Among 8 crystals that contain selenium, we look for a volume per atom of 25.511 Å³, within 0.500 Å³, and run r2SCAN in VASP 6.6.1 on one candidate at a time.

We start from the mean atomic mass, which the table gives for each candidate.

| candidate | structure | mean atomic mass (u) |
|---|---|---|
| BiSbSeO2 | Cmmm | 88.3 |
| SiSe2 | P3_121 | 62.0 |
| ZnHg5Te3Se3 | Cm | 140.7 |
| CdSn2Te2Se | P3m1 | 114.0 |
| GaCuSe2 | P6_3/mmc | 72.8 |
| HfSi3Se8 | C2/m | 74.5 |
| Lu4AsPSe3 | P-6m2 | 115.9 |
| Co2NiSe4 | spinel | 70.3 |

The choice follows a trend in earlier results for crystals that contain selenium: a higher mean atomic mass usually comes with a larger volume per atom.

1. For BiSbSeO2, the first candidate, we obtain a volume per atom of 17.861 Å³.
2. The value falls short, so we move to ZnHg5Te3Se3, with a higher mean atomic mass of 140.7 u. It returns 31.366 Å³.
3. A linear estimate from the last two results suggests a mean atomic mass of about 118.0 u. Among those left, Lu4AsPSe3 is nearest, at 115.9 u. Its result is 25.893 Å³.

The search therefore ends with this crystal after three runs.